At which strain along [100] under uniaxial stress does the transverse strain of CoNi2Si6 (Immm) reach 1.148 %, to within 0.100 %? We answer this with MACE-MPA-0 calculations in MACE 0.3.16. We can run the calculations at -3, -1.5, +1.5 and +3 %, and at no other settings.

We start at +1.5 % and obtain −0.489 %.

Our value is too low. It is known that a crystal that is stretched in one direction usually shrinks across it. Following that, we try −3 % and obtain 1.100 %. This meets the target of 1.148 % within the tolerance, so no further runs are needed. In total the search took two runs.